**Locating the pressure at which NiCu3 (Cmmm) attains a given change in volume per atom**

We seek the pressure at which the change in volume per atom of NiCu3 (Cmmm) equals -1.57 % to within 0.10 %. The calculations use PBEsol as implemented in GPAW 26.7.0. Runs are limited to 1.5, 3, 4.5 and 6 GPa, and no intermediate settings are available.

Starting at 6 GPa, we obtain -3.06 %. At the extreme setting used first, the value was too low. Settings on one side are therefore the only ones left, and 4.5 GPa was tried next. It gave -2.34 %. A straight line through the last two runs reaches the target at about 2.9 GPa. The nearest available setting is 3 GPa, which gives -1.59 %. The result is within the tolerance of the target value, so no further runs are needed.